Identifying a crystal among crystals that contain aluminium with a required effective hole mass

This brief records a search among 11 crystals that contain aluminium for an effective hole mass of 0.499 mₑ (tolerance 0.080 mₑ). Each candidate is calculated in turn with GPAW at the RPBE level. The geometries were not optimised in these runs but taken from relaxations performed with PBE. Earlier calculations provide the band gap for every candidate, as given in the following table.

\begin{tabular}{lr}
\hline
candidate & band gap (eV) \\
\hline
Li2Al2SiGe3O12 (P1) & 3.763 \\
Sc2AlN3 (Immm) & 0.583 \\
Al5AsP4 (Imm2) & 1.520 \\
Sc3Al3Ga2N8 (P3m1) & 2.672 \\
Al3InO6 (Cm) & 2.642 \\
Sc5AlN6 (P31m) & 0.819 \\
ScAl2BiO6 (R3) & 3.031 \\
Al3AsP2 (Pmn2\_1) & 1.385 \\
YAl2InO6 (R3) & 3.342 \\
Al3GaS6 (R3) & 1.952 \\
Al4GaSb5 (I-4) & 1.042 \\
\hline
\end{tabular}

Previous calculations on crystals that contain aluminium show that a larger effective hole mass is mostly found together with a larger band gap. The next candidate is chosen with this in mind.

The search starts with Al3InO6, and the result is 5.629 mₑ. The result is too high, so a crystal with a smaller band gap is taken next: Sc5AlN6, with a band gap of 0.819 eV. It gives 0.388 mₑ. The straight line through the two most recent results reaches the target near a band gap of 0.858 eV. Al4GaSb5, with 1.042 eV, is the closest candidate left. Its result is 0.143 mₑ. The result for Al4GaSb5 moved away from the target, contrary to the rule of thumb, so band gap is not all that matters. The search continues. Being too low, the last result points to a larger band gap. Al3AsP2, with 1.385 eV, is calculated next and gives 0.409 mₑ. On a linear estimate from the last two results, a band gap of roughly 1.501 eV is required. The nearest remaining candidate is Al5AsP4, at 1.520 eV, which yields 0.452 mₑ. This crystal therefore meets the requirement, and the search concludes after five runs.